**Finding a crystal with a wanted minimum direct gap among crystals that contain germanium**

The task is to pick from 13 crystals that contain germanium the one whose minimum direct gap is 5.274 eV, to within 0.200 eV. Each candidate in turn is calculated with HSE06, using VASP. All crystal structures had been relaxed with r2SCAN before these calculations.

The mean atomic mass is already known for each candidate.

```
candidate,structure,mean atomic mass (u)
Si3Ge,P3m1,39.22
MgGeP2,I-42d,39.72
ZrSiGeO6,P2,31.99
Si5Ge3,Pmm2,44.79
SiGe,R-3m,50.36
Zr2TiGeO8,I-4,35.91
SiGeSn2,P2_1/m,84.53
Si9Ge,R3m,32.54
Si2GePbO8,P3m1,38.67
Sr2HfGeO6,Fm-3m,52.24
GeN2,Pa-3,33.55
Si7GeSn2,Imm2,50.66
ZrHfTiGeO8,I-4,43.18
```

For crystals that contain germanium, earlier results show that a higher mean atomic mass mostly goes with a smaller minimum direct gap. This guides the choice.

First comes Si5Ge3, with a result of 1.161 eV. Since the value is too low, the next candidate has a lower mean atomic mass. That is ZrSiGeO6, with 31.99 u. Its result is 6.432 eV. Assuming a straight line through the last two results, the target lies at a mean atomic mass of about 34.80 u. We pick Zr2TiGeO8, whose mean atomic mass of 35.91 u is closest, and get 5.195 eV. That matches the target of 5.274 eV. The search ends here.